Among 13 crystals that contain scandium, we search for a density of 5.052 g/cm³, with a tolerance of 0.100 g/cm³. The density is calculated for one candidate after another, with MACE-MPA-0 in MACE.

For each candidate, the mean atomic mass is known in advance. The values are listed here.

\begin{tabular}{lr}
\hline
candidate & mean atomic mass (u) \\
\hline
Y3Sc2GaN6 (P3m1) & 42.53 \\
Ca2ScAuO4 (P4/mmm) & 48.26 \\
LuY2ScO6 (Cm) & 49.37 \\
ScGa2N3 (Cm) & 37.74 \\
BaSc2TiO6 (R32) & 37.11 \\
Sc2AlAs3 (P-6m2) & 56.94 \\
ScBiO3 (I4/mcm) & 60.39 \\
ScNiAs (half-Heusler) & 59.52 \\
LaScTaNbO8 (P2) & 48.81 \\
ScVZn2 (P4/mmm) & 56.66 \\
ScZr2Ru3P3 (Amm2) & 69.28 \\
Ba2ScBiO6 (P4/mmm) & 62.46 \\
KScZr2O6 (Amm2) & 36.25 \\
\hline
\end{tabular}

Among crystals that contain scandium, a higher mean atomic mass mostly goes with a higher density. This is known from earlier results. It guided my choice.

We start with Y3Sc2GaN6. The result is 5.512 g/cm³. The value is too high, so the next crystal needs a lower mean atomic mass. We try BaSc2TiO6 (37.11 u) and get 4.513 g/cm³. A linear estimate from the last two results gives a mean atomic mass of about 40.03 u. ScGa2N3 is the closest of the remaining candidates, with 37.74 u. It gives 4.996 g/cm³. ScGa2N3 gives 4.996 g/cm³, which is close enough to 5.052 g/cm³. The search is finished after three runs.